Screening of films that contain sodium for work function

The aim is to find, among 9 films that contain sodium, one with a work function of 2.202 eV to within 0.060 eV. Candidates are calculated one after another using PBE in the unnamed plane-wave code. Known from earlier calculations, the mean nearest-neighbour distance of the candidates is as follows.

```
candidate        crystal structure    film  mean nearest-neighbour distance (Å)
Na6ZnSn2(010)                 C2/m   8.2 Å                                2.953
Na2Zn(101)                  I4/mcm   4.5 Å                                2.904
Na3WMo2O6(100)                C2/m  15.2 Å                                2.112
Na2Au2GePb(010)                 Cm   9.3 Å                                2.763
Na2CoSnO4(010)                C2/m   4.7 Å                                2.055
Na2CoRuO4(010)                C2/m   7.6 Å                                2.041
NaTl(001)                    Fd-3m   9.6 Å                                3.329
Na2CdSi(110)                 F-43m  12.3 Å                                2.911
NaCu4Sb2(11-20)               R-3m   8.6 Å                                2.632
```

Among films that contain sodium, a larger mean nearest-neighbour distance has mostly gone with a smaller work function in earlier results. The choice of candidate follows this.

1. The search starts with Na2CoRuO4(010), whose work function is found to be 3.392 eV.
2. Since the result exceeds the target, the next candidate is Na2CdSi(110), with a larger mean nearest-neighbour distance of 2.911 Å. Its result is 2.204 eV.

That crystal meets the target of 2.202 eV, and the search stops here.